MoTe2 (P6_3/mmc): adjusting biaxial strain in the (0001) plane to reach a set density

At what biaxial strain in the (0001) plane does MoTe2 (P6_3/mmc) have a density of 7.565 g/cm³, within 0.020 g/cm³? rev-vdW-DF2 runs in VASP 6.6.1 are used to find out. Runs are possible only at -2, -1, 0, +1 and +2 %.

At 0 %, the first result is 7.667 g/cm³. The value so far is too high. Since stretching a crystal usually lowers its density, the next setting is +1 %. It gives 7.555 g/cm³. Here the search ends, since the result is within the tolerance.